Finding the strain along [110] under uniaxial stress that gives Ba2SnO4 (I4/mmm) the minimum direct gap we want

Here is how I looked for the strain along [110] under uniaxial stress that brings the minimum direct gap of Ba2SnO4 (I4/mmm) to 3.035 eV, within 0.004 eV. All runs used PBEsol in GPAW. For the setting itself, the options are limited to -1, 0, +1 and +2 %.

First I tried 0 % and got 3.118 eV. Too high, but with only one run I couldn't tell which way to move. A second run at -1 % gave 3.122 eV. Since the last step went the wrong way, I switched to +1 % on the other side and got 3.078 eV. The step was in the right direction but too short, so the next run was at +2 %, giving 3.036 eV. Since that falls inside the tolerance, no further runs were needed. In total it took four runs.

For reference, here are all of these runs in a table, in the order they were done.

```
strain (%),minimum direct gap (eV)
0,3.118
-1,3.122
1,3.078
2,3.036
```